To find a net spin moment per atom of 0.51 μB, within 0.04 μB, among 15 films that contain cobalt, we calculate the net spin moment per atom of single candidates in turn, with LDA in VASP. The crystal structures used here had been relaxed beforehand with PBEsol.

Earlier calculations give the following values of density of states near the Fermi level for the candidates.

| candidate | crystal structure | film | DOS within 0.2 eV of the Fermi level (states/eV per atom) |
|---|---|---|---|
| CoPdGe(100) | P4/nmm | 8.9 Å | 1.01 |
| AlCo(001) | P2_13 | 9.1 Å | 1.04 |
| Al2Co(11-20) | CdI2 type | 4.1 Å | 1.00 |
| AlCoPt(100) | I4mm | 5.5 Å | 1.06 |
| CoSi(110) | CsCl type | 7.8 Å | 0.76 |
| TiCo3(111) | – | 8 Å, Co at the surface | 1.39 |
| CrCo2Si(110) | Heusler | 3.9 Å | 1.43 |
| Fe4Co(001) | I4/mmm | 14.1 Å | 1.19 |
| Zn2Co3Pt15(111) | – | 11 Å, Zn at the surface | 1.36 |
| Co2Pd7(311) | – | 10 Å, Co at the surface | 1.62 |
| AlCoRu(001) | Cmcm | 10.6 Å | 1.27 |
| CaCo2As2(101) | I4/mmm | 7.4 Å | 0.62 |
| CoNiPd2(110) | Pmmm | 8.5 Å | 1.48 |
| MnCdCoSi(110) | P4mm | 3.9 Å | 1.21 |
| Mn2Co2SiGe(11-20) | P-6m2 | 7.9 Å | 1.00 |

We let earlier results for films that contain cobalt guide the choice. In those, a higher density of states near the Fermi level mostly came with a larger net spin moment per atom.

We begin with Al2Co(11-20), for which the calculation gives 0.27 μB. Since we are below the target, we choose a crystal with a higher density of states near the Fermi level. AlCoPt(100), at 1.06 states/eV per atom, gives 0.53 μB. The search is finished, since this crystal comes close enough to 0.51 μB. It took two runs.